Runs with r2SCAN in VASP 6.6.1 are to find the biaxial strain in the (001) plane at which the Fermi velocity of ZrHfN2 (P4/mmm) is 10.32 ×10⁵ m/s, within 0.01 ×10⁵ m/s. The settings are limited to -0.8, 0, +0.8 and +1.6 %.

At 0 % the result is 10.24 ×10⁵ m/s.

The result is too low. To find the direction, a run at +1.6 % follows: 10.06 ×10⁵ m/s.

A straight line through the last two results points to about −0.71 %. −0.8 % is the nearest setting and gives 10.31 ×10⁵ m/s.

This is within tolerance, and the search ends after three runs.